I tried to determine the biaxial strain in the (001) plane at which PbZrO3 (P4mm) reaches an effective hole mass of 0.553 mₑ, allowing a deviation of 0.005 mₑ. All runs were done with PBEsol in VASP. I could only run the calculations at -2, -1, 0, +1 and +2 %.

I began with a run at 0 %, which gave 0.564 mₑ.

Since the result was too high and a single run did not show the direction, I ran a second calculation at -1 %, which gave 0.540 mₑ. Neither -1 % nor 0 % gives a result within the tolerance of the target, although the target of 0.553 mₑ lies between their results and the two settings are neighbours. The best I could get was 0.564 mₑ with 0 %. A straight line between the two results reaches the target at roughly -0.5 %.